Tuning the band gap of Si (diamond) through the thickness of a hydrogen-capped film with (110) faces

The aim is to find the thickness of a hydrogen-capped film with (110) faces that brings the band gap of Si (diamond) to 0.88 eV within 0.02 eV. We calculate this with PBE in VASP 6.6.1. We compute this quantity only at 5.8, 9.7, 13.6 and 17.4 Å.

A first calculation at 5.8 Å gives 1.51 eV. The search starts at one end of the range, where the value turns out too high. The remaining settings all lie on one side, and the run with 9.7 Å returns 1.08 eV. We continue in the same direction to 13.6 Å, because the last step did not go far enough, and obtain 0.93 eV. The last step goes the right way but not far enough, so we continue to 17.4 Å, which gives 0.87 eV. This run satisfies the tolerance and completes the search.